This entry seeks the pressure at which Sr2ZnWO6 (Fm-3m) has a lattice parameter a of 7.909 Å. A deviation of 0.006 Å is accepted. The runs use r2SCAN+rVV10 in VASP 6.6.1. Runs are available only at the following settings: 0, 2, 4 and 8 GPa.

Starting at 0 GPa gives a value of 7.940 Å.

The value so far is too high. It is known that pressure usually shortens the lattice parameters. The next setting is chosen on the side this points to. That setting is 4 GPa. It gives 7.877 Å.

A straight line through the two latest points reaches the target at roughly 2.0 GPa. The setting 2 GPa comes closest. The run there gives 7.907 Å.

The tolerance is met. The search is complete after three runs.